Of 11 crystals of space group C2/m, one is sought whose mean nearest-neighbour distance comes to 2.23 Å, within 0.03 Å. Each candidate is calculated in turn with MACE-MPA-0 in MACE 0.3.16.

Known values of the mean atomic mass for all candidates:

<table>
<tr><th>candidate</th><th>mean atomic mass (u)</th></tr>
<tr><td>KHgSe</td><td>106</td></tr>
<tr><td>FeMoB8</td><td>24</td></tr>
<tr><td>LiAg3Cl4</td><td>59</td></tr>
<tr><td>Zr4Cr3N7</td><td>44</td></tr>
<tr><td>ZrTa3C4</td><td>85</td></tr>
<tr><td>Bi4TeSeO4</td><td>111</td></tr>
<tr><td>Ti2MoSnS8</td><td>47</td></tr>
<tr><td>CsAg3S2</td><td>87</td></tr>
<tr><td>Ta6WSi7</td><td>105</td></tr>
<tr><td>YInCu2O4</td><td>49</td></tr>
<tr><td>Co2NiRuSi8</td><td>42</td></tr>
</table>

For crystals of space group C2/m, earlier results link a higher mean atomic mass to a larger mean nearest-neighbour distance in most cases. The choice of the next candidate follows this trend. For the first candidate, Bi4TeSeO4, the mean nearest-neighbour distance comes out as 2.54 Å. This is too high, so the next candidate has a lower mean atomic mass: ZrTa3C4, at 85 u. It gives 2.23 Å. ZrTa3C4 meets the target with 2.23 Å, after two runs.